We want to find the pressure at which Ge3Sn3As8 (R-3m) has a mean nearest-neighbour distance of 2.5543 Å, with a tolerance of 0.0010 Å. To do this, we run r2SCAN calculations in the unnamed code at several settings. The calculations can only be run at the following settings: 0, 0.5, 1 and 2 GPa.

We begin at 2 GPa and obtain 2.5404 Å.

The result so far is too low. Since pressure usually brings the atoms closer together, the next setting should lie on the side that corrects this, so we ran 1 GPa, which gave 2.5541 Å. The value is within the tolerance, which completes the search after two runs.